We want to know at which pressure the minimum direct gap of CaS (rock salt) reaches 4.94 eV, within 0.02 eV. We answer this with G0W0@LDA calculations in ABINIT 10.8.3. All calculations start from structures previously relaxed with r2SCAN. Runs are available at 0, 1.5, 3 and 6 GPa and at no other settings.

We begin at 0 GPa and obtain 5.08 eV. With the first run at a limit of the range and its value too high, the remaining choices all lie on one side. The run at 3 GPa yields 4.98 eV.

The last step went the right way but not far enough, so the next run is at 6 GPa, further on. It gives 4.88 eV. The search ends without a match. The target of 4.94 eV falls between the results of 3 GPa and 6 GPa, which are adjacent among the available settings, yet neither comes within the tolerance. Of the two, 3 GPa is closer, at 4.98 eV, and linear interpolation puts the target near 4.2 GPa.

For reference, the runs are listed below in the order in which they were made.

```
pressure (GPa)  minimum direct gap (eV)
0                                  5.08
3                                  4.98
6                                  4.88
```